We want to find the share of O replaced by S at which CaO (rock salt) has a lattice parameter a of 4.780 Å, allowing a tolerance of 0.040 Å. The calculations use revPBE+D3(BJ) in Quantum ESPRESSO 7.5. The available settings for this search are 0, 25, 50, 75 and 100 %, so the answer has to be taken from these alone.

The initial setting is 100 %, and it gives 5.610 Å.

The starting setting was at one end of the range, and the value it produced is too high. This leaves only settings on one side to try. We therefore continue with 50 %, which yields 5.280 Å.

Going further in the same direction, to 25 %, gives 5.056 Å.

The change was in the right direction but too small, so we go on to 0 % and obtain 4.777 Å.

The result is close enough to the target of 4.780 Å, and the search stops after four runs.

The runs are gathered below in the order they were performed.

| share replaced (%) | a (Å) |
|---|---|
| 100 | 5.610 |
| 50 | 5.280 |
| 25 | 5.056 |
| 0 | 4.777 |